# Screening crystals of space group P2_1/m for a target longitudinal speed of sound

Which of these 15 crystals of space group P2_1/m has a longitudinal speed of sound of 5.215 km/s, within 0.100 km/s? The longitudinal speed of sound is calculated with PET-OMat-S in UPET 0.3.1, one candidate at a time.

Earlier calculations have already provided the mean nearest-neighbour distance for all candidates. They are:

| candidate | mean nearest-neighbour distance (Å) |
|---|---|
| Ir2SiGe | 2.4473 |
| NiPdGe2 | 2.4212 |
| Ti2Ni2PtSi | 2.4256 |
| VMoGe4 | 2.5888 |
| AlCo2Ni | 2.4378 |
| K6InAs3 | 3.0909 |
| CoPdB2 | 1.9852 |
| HfTaNbN3 | 2.1956 |
| Pd2SiGe | 2.4771 |
| ScVB2 | 2.0709 |
| HfNb | 2.8654 |
| RuRe3 | 2.7049 |
| Rb2Li2SeS | 2.8231 |
| Co2NiPd | 2.4806 |
| Ag3PbP7 | 2.3325 |

Among crystals of space group P2_1/m, a larger mean nearest-neighbour distance has mostly gone with a lower longitudinal speed of sound in earlier results, and the search uses that as a guide.

1. The search begins with VMoGe4, at 5.815 km/s.
2. That is too high, so next comes a crystal with a larger mean nearest-neighbour distance: RuRe3, at 2.7049 Å. It gives 5.264 km/s.

That fits, so the search stops with this crystal.